**Dependence of the minimum direct gap of Ga2O3 (R-3c) on biaxial strain in the (11-20) plane**

Sought: the biaxial strain in the (11-20) plane that gives Ga2O3 (R-3c) a minimum direct gap of 2.628 eV ± 0.006 eV. Method: PBE. Program: VASP 6.6.1. Calculations are available only at -1.5, -1, -0.5 and 0 %.

An initial calculation at 0 % gives 2.575 eV. Run 1 was placed at a boundary setting and returned a value below the target. All remaining candidates lie on one side of it. The next run, at -0.5 %, returned 2.625 eV. This is within the tolerance of the target, and the search ends.